Target: minimum direct gap of NaBr (rock salt) equal to 3.973 eV within 0.010 eV, varying biaxial strain in the (111) plane. Method WC, code GPAW. Structures were not relaxed at this level but taken from an r2SCAN relaxation. The setting can only take the values 0, +1, +2 and +3 %.

At 0 % the result is 4.058 eV.
Result of the first run is too high, and it was taken at the outermost setting. The search therefore continues on the only side left, with +2 %, giving 3.891 eV.
From a linear estimate the target lies at about +1.0 %, so next is +1 %, the closest available. It gives 3.973 eV.
That is within the tolerance of the target, so the search stops here after three runs.